### Volume per atom of Ge2BiSb3Te8 (Cm) as a function of strain along [100] under uniaxial stress

Task: find the strain along [100] under uniaxial stress at which Ge2BiSb3Te8 (Cm) has a volume per atom of 31.656 Å³, give or take 0.020 Å³. Each run uses PBEsol in the unnamed plane-wave code. Only a fixed set of settings is allowed: -2.4, -1.6, -0.8 and 0 %.

We start at -0.8 %. The result is 31.771 Å³. So far the value is too high. Since stretching a crystal usually gives it more volume, the search moves to -2.4 %. The result is 31.527 Å³. A linear estimate from the last two points puts the target near -1.55 %. We run at -1.6 %, the closest setting on offer, and get 31.649 Å³. That is close enough to 31.656 Å³. The search stops after three runs.

For reference, the runs are set out below in the order in which they were done.

| strain (%) | volume per atom (Å³) |
|---|---|
| -0.8 | 31.771 |
| -2.4 | 31.527 |
| -1.6 | 31.649 |